The aim is to find the strain along [001] under uniaxial stress at which the Fermi velocity of AlFeCo2 (Heusler) reaches 5.569 ×10⁵ m/s, within 0.020 ×10⁵ m/s. Calculations with PBEsol in the unnamed plane-wave code are used to answer this. Calculations are available only at the settings -3.6, -2.4, -1.2 and 0 %.

At 0 %, the first calculation yields 6.004 ×10⁵ m/s.
First run: extreme setting, value too high. Only the settings on one side remain, so -2.4 % comes next. Result: 5.835 ×10⁵ m/s.
The value moved toward the target without reaching it. Continuing in the same direction, a run at -3.6 % gives 5.576 ×10⁵ m/s.
Since this value is within the tolerance of the target value, no further runs are needed.